# Which of the crystals that contain oxygen has the wanted band gap

To find which of 11 crystals that contain oxygen had a band gap of 1.28 eV (tolerance 0.20 eV), I calculated the band gap candidate by candidate using the unnamed code with r2SCAN+rVV10. Here is the mean atomic mass for each candidate, which was known beforehand.

| candidate | structure | mean atomic mass (u) |
|---|---|---|
| BeO | wurtzite | 13 |
| ZrO2 | Pca2_1 | 41 |
| Cs2O | R-3m | 94 |
| ScOF | P4/nmm | 27 |
| LaTiO2N | P1 | 47 |
| LiGaO2 | R-3m | 27 |
| Pb3O4 | Pbam | 98 |
| SiO2 | P6_322 | 20 |
| Hf2N2O | C2/m | 80 |
| CaO | P6_3/mmc | 28 |
| SrTiO3 | I4/mcm | 37 |

For crystals that contain oxygen, a higher mean atomic mass had mostly gone with a smaller band gap in earlier results. I chose candidates with that in mind. The first candidate was BeO, and its band gap came out as 8.54 eV. Since the value was too high, I went for Pb3O4, with a higher mean atomic mass of 98 u. It came out at 1.26 eV. That matched the target of 1.28 eV within the tolerance, which made this crystal the answer.